Among 13 films with (10-10) faces, we looked for one with an ionisation energy of 5.11 eV, allowing 0.20 eV, and evaluated the candidates one by one with HSE06@PBE in GPAW. All structures were relaxed with PBEsol before these calculations. The table below lists the band gap of each candidate, as known from earlier calculations.

| candidate | crystal structure | film | band gap (eV) |
|---|---|---|---|
| LuF3(10-10) | P-3m1 | 13.2 Å | 9.91 |
| AlSb(10-10) | wurtzite | 7.5 Å | 1.64 |
| GaInO3(10-10) | P6_3/mmc | 5.8 Å | 2.87 |
| ZnO(10-10) | wurtzite | 8.4 Å | 2.68 |
| Ba3Cl5F(10-10) | – | 14 Å, F at the surface | 6.23 |
| K2GeF6(10-10) | P-3m1 | 9.7 Å | 8.31 |
| BP(10-10) | wurtzite | 5.5 Å | 1.71 |
| GaSb(10-10) | – | 11 Å, Sb at the surface | 0.90 |
| GaInS3(10-10) | R32 | 7.4 Å | 2.41 |
| Ga5InN6(10-10) | P31m | 4.9 Å | 2.34 |
| BaCl2(10-10) | – | 14 Å, Cl at the surface | 6.04 |
| GeC(10-10) | wurtzite | 5.6 Å, H-capped | 3.95 |
| AlGa3In2N6(10-10) | P31m | 14.8 Å | 2.40 |

Among films with (10-10) faces, a larger band gap has mostly gone with a higher ionisation energy in earlier results, and this guides which candidate to try.

A first calculation for AlGa3In2N6(10-10) yields an ionisation energy of 6.27 eV. Too high, so a smaller band gap was needed next. GaSb(10-10), with a band gap of 0.90 eV, yields 4.71 eV. The last two results, taken on a straight line, call for a band gap near 1.28 eV, and the best match remaining, AlSb(10-10) with 1.64 eV, gives 5.21 eV. This lies within the tolerance around the target of 5.11 eV, so this crystal is the one sought, found after three runs.